At what shear strain between [001] and [010] does the band gap of GeSnTe2 (Cm) come to 0.34 eV? A result within 0.01 eV is accepted, and each run is made with HSE06 in VASP 6.6.1. Before the values were computed, the structures were relaxed with PBEsol. Calculations can be carried out at the following settings only: 0, +1.2, +2.4 and +3.6 %.

At +1.2 %, the calculation yields 0.45 eV. The value exceeds the target, but one run does not show which way to go. A further run at 0 % is made, and 0.50 eV is obtained.

The linear estimate from the last two runs is about +3.8 %. Since +3.6 % is the nearest available setting, it is chosen, and it gives 0.22 eV. A straight line through the last two runs reaches the target at about +2.1 %. The nearest available setting is +2.4 %, which gives 0.34 eV. The required value, 0.34 eV, is reproduced within the tolerance, and the search is concluded.